We are looking for a crystal among 12 crystals of space group Pmm2 whose density is 6.03 g/cm³ to within 0.20 g/cm³. The density is calculated for one candidate after another, using PET-OMat-S in UPET.

The mean atomic mass is already known for every candidate and is listed in the table below.

```
candidate      mean atomic mass (u)
LuHfNbAl                      118.3
MgS3                           30.1
Ti2TaNbSi2Ge2                  71.4
Fe2CoNi                        57.3
Nb4C3N                         52.7
V2SiSnH2                       41.8
HfTiMo2Si4                     66.3
CoPtSiGe                       88.7
Fe2Ni4PdPt                     81.0
CrNi6Mo                        62.5
MgCdHg2Te3S                   119.1
Zr2HfTi4NbSi8                  54.4
```

For crystals of space group Pmm2, earlier results show that the mean atomic mass and the density mostly rise together, so that a higher mean atomic mass goes with a higher density. We used this trend to pick the next candidate.

1. The first candidate is MgS3, and its density comes out as 2.63 g/cm³.
2. That is too low. The next candidate should have a higher mean atomic mass, so we choose Ti2TaNbSi2Ge2, with 71.4 u, and obtain 7.41 g/cm³.
3. If the result changes linearly with the mean atomic mass through the last two points, the target lies at about 59.5 u. We therefore take Fe2CoNi, whose mean atomic mass of 57.3 u is the closest left, and get 8.33 g/cm³.
4. The result for Fe2CoNi moved away from the target, against the rule of thumb. So the mean atomic mass is not all that counts, and we continue the search. Since we are above the target, we look for a lower mean atomic mass. For V2SiSnH2 it is 41.8 u, and the result is 6.10 g/cm³.

So this is the crystal that was sought, and the search ends at this point.